## Search among crystals of space group R3m that contain nitrogen for a given minimum optical phonon frequency

The question is which of 12 crystals of space group R3m that contain nitrogen reaches a minimum optical phonon frequency of 47.40 cm⁻¹, within 8.00 cm⁻¹. Candidates are calculated one after another using LDA in SIESTA 5.4.2. The candidates, with volume per atom as known from earlier calculations:

| candidate | volume per atom (Å³) |
|---|---|
| Hf2BrN2Cl | 16.741 |
| In2AsN | 21.085 |
| BN | 8.439 |
| B2PN | 8.600 |
| Zr2BrN2Cl | 17.287 |
| InBSbN | 16.872 |
| ZnSiN2 | 10.232 |
| ZnGeN2 | 11.324 |
| ZrMoCN | 10.940 |
| InBPN | 13.585 |
| Al2PN | 14.707 |
| AlBAsN | 12.178 |

Guide for the choice: in earlier results for crystals of space group R3m that contain nitrogen, volume per atom and minimum optical phonon frequency mostly move in opposite directions, a larger volume per atom with a lower minimum optical phonon frequency. Starting with B2PN: 291.01 cm⁻¹. Since the value is too high, InBPN is tried next for its larger volume per atom of 13.585 Å³. It gives 142.59 cm⁻¹. Linear estimate from the last two results: a volume per atom of about 16.782 Å³. Next is Hf2BrN2Cl (16.741 Å³), the closest left, with 93.57 cm⁻¹. A straight line through the last two results puts the target at a volume per atom of about 19.714 Å³. Of those left, In2AsN comes nearest (21.085 Å³) and gives 48.74 cm⁻¹. The search ends here, with this crystal as the answer.